We seek the share of Si replaced by Al at which Ni3IrSi4 (Pm) attains a lattice parameter c of 5.840 Å to within 0.004 Å, determining it through PET-OMat-S calculations in UPET 0.3.1. Calculations are available only at 0, 6.25, 12.5 and 25 %, so the answer has to be drawn from these settings.

The first run, at 25 %, gives 6.056 Å. A value that is too high at the very end of the range leaves only the settings on one side to be tried, and the search accordingly moved to 12.5 %, where the result was 5.862 Å.

Since the change so far is in the right sense but too small, the calculation is repeated further along at 6.25 % and yields 5.841 Å. This lies within the tolerance, and the search ended there.

All of the runs mentioned in this section appear in the table below, listed in the order they were performed.

```
share replaced (%)	c (Å)
25	6.056
12.5	5.862
6.25	5.841
```